For AlGaIn2O6 (Cm), the biaxial strain in the (001) plane is varied until the band gap lies within 0.010 eV of 4.324 eV. The band gap at each setting is calculated with PBE0@PBE in GPAW. Lattice parameters and atomic positions were fixed at the values from a PBEsol relaxation. Runs are available only at -0.75, 0, +0.75 and +1.5 %.

The search starts at 0 %, where the value is 4.550 eV. The value exceeds the target. With a single point the direction is unknown, so the next run is at +0.75 %, giving 4.438 eV. The last two results, joined by a straight line, point to about +1.51 %. We run the nearest available setting, +1.5 %, and obtain 4.319 eV. This is within the tolerance, and the search ends.

The complete set of runs, in the order they were made, appears in the table below.

```
strain (%)	band gap (eV)
0	4.550
0.75	4.438
1.5	4.319
```